The target was a transverse speed of sound of 3.421 km/s, with a tolerance of 0.100 km/s, and the candidates were 14 crystals of space group P4/mmm. Each run used LDA in SIESTA and covered a single candidate.

The table below lists the mean nearest-neighbour distance of each candidate, taken from earlier calculations.

| candidate | mean nearest-neighbour distance (Å) |
|---|---|
| YScN2 | 2.32 |
| Al2Co | 2.40 |
| CoIr | 2.54 |
| GaPb2SbO6 | 2.10 |
| Cd2SO | 2.47 |
| CaSnTe2 | 3.13 |
| Ca2MgAsN | 2.40 |
| HgCdSe2 | 2.81 |
| Ca2MgSbN | 2.46 |
| HfTaSi2 | 2.57 |
| Sr2TiIrO6 | 2.09 |
| Al2NiRu | 2.51 |
| ScAlN2 | 2.13 |
| CsZn4AsP2 | 2.56 |

The choice was guided by earlier results for crystals of space group P4/mmm: among them, a larger mean nearest-neighbour distance mostly came with a lower transverse speed of sound.

1. The first candidate was CaSnTe2, whose transverse speed of sound came out as 2.175 km/s.
2. Since the value was below the target, the search moved to a smaller mean nearest-neighbour distance with HgCdSe2, at 2.81 Å, which gave 1.927 km/s.
3. The calculation for HgCdSe2 moved the result away from the target. The rule of thumb had not held here, so mean nearest-neighbour distance could not be the whole story, and we went on. Since the value was below the target, the search moved to a smaller mean nearest-neighbour distance with Al2NiRu, at 2.51 Å, which gave 4.013 km/s.
4. A straight line through the last two results put the target at a mean nearest-neighbour distance of about 2.60 Å. Of the remaining candidates, HfTaSi2 came nearest, at 2.57 Å, and gave 2.506 km/s.
5. The value lay below the target, so the search moved to a smaller mean nearest-neighbour distance. For CoIr, with 2.54 Å, the calculation gave 3.366 km/s.

The value was close enough to 3.421 km/s, and the search stopped with this crystal.